Search of crystals that contain gallium for a wanted band gap

Which of these 9 crystals that contain gallium has a band gap of 1.885 eV, give or take 0.080 eV? One candidate at a time, LDA calculations in SIESTA answer that. Structures came from an earlier relaxation with PBEsol.

Below is the mean atomic mass of each candidate, which is known in advance.

```
candidate           mean atomic mass (u)
Ga5In2N7 (I-4m2)                   48.31
GaIn3Sb4 (Cm)                     112.65
Al3GaSb4 (P-4m2)                   79.71
AlGaIn4N6 (P3m1)                   53.34
GaTlBi2 (P4/mmm)                  173.02
GaNi (CsCl type)                   64.21
GaN (wurtzite)                     41.87
Al2GaIn2As2P3 (Pm)                 59.61
GaIn3P4 (R3m)                      67.26
```

To pick the next candidate, it helps that earlier results for crystals that contain gallium show the band gap mostly falling as the mean atomic mass rises: a higher mean atomic mass tends to mean a smaller band gap.

Starting with Al3GaSb4, the result is 0.828 eV. Since the result is below the target, I picked GaN, with a lower mean atomic mass of 41.87 u, and got 2.047 eV. A straight line through the last two results puts the target at a mean atomic mass of about 46.90 u. Of those left, Ga5In2N7 comes nearest (48.31 u), and it gives 0.894 eV. So the search ends without a match. Going by the results so far and the rule that guided the search, the crystal we want should have a mean atomic mass between 41.87 u and 48.31 u, but none of the untried candidates lies in that window. The closest I got was GaN, at 2.047 eV.